# Screening crystals with the antifluorite structure for a chosen band gap

The task: find which of 8 crystals with the antifluorite structure reaches a band gap of 2.9 eV, within 0.1 eV, calculating one candidate at a time with PBE+D3 in GPAW. Earlier calculations supply the following values of volume per atom:

\begin{tabular}{lr}
\hline
candidate & volume per atom (Å³) \\
\hline
Ga2Au & 19.1 \\
K2Te & 45.1 \\
Mg2Si & 20.7 \\
Mg2Sn & 25.4 \\
Li2Te & 21.9 \\
Li2S & 14.9 \\
Li2O & 8.1 \\
Li2Se & 17.2 \\
\hline
\end{tabular}

Among crystals with the antifluorite structure, a larger volume per atom mostly goes with lower values of band gap, according to earlier results. The search uses this.

The search starts with Li2S: 3.4 eV.

This is above the target. A candidate with a larger volume per atom should help, and Li2Se has one, at 17.2 Å³. Its result is 2.9 eV.

The search therefore ends here with the crystal sought.